We have 12 crystals of the CdI2 type and want one whose Fermi velocity is 5.7 ×10⁵ m/s, give or take 0.2 ×10⁵ m/s. The Fermi velocity is calculated with LDA (VWN) in FLEUR MaX-R8.1, one candidate at a time. Before these calculations, we relaxed all structures with PBE+D3(BJ).

Each candidate's mean atomic mass is known in advance, and the list is below.

```
candidate,mean atomic mass (u)
TaSe2,112.96
SiTe2,94.43
ZnSe2,74.44
PdS2,56.85
ZrTe2,115.47
NbS2,52.34
IrTe2,149.14
CoO2,30.31
MoS2,53.36
PdTe2,120.54
CrBr2,70.60
TiSe2,68.60
```

Earlier results for crystals of the CdI2 type show that those with a higher mean atomic mass mostly have a higher Fermi velocity. We use this to guide the choice.

The first candidate is TiSe2, and it gives 4.3 ×10⁵ m/s.

Too low. Going to a higher mean atomic mass, we tried SiTe2 (94.43 u) and got 5.6 ×10⁵ m/s.

This is the one we were looking for, found after two runs.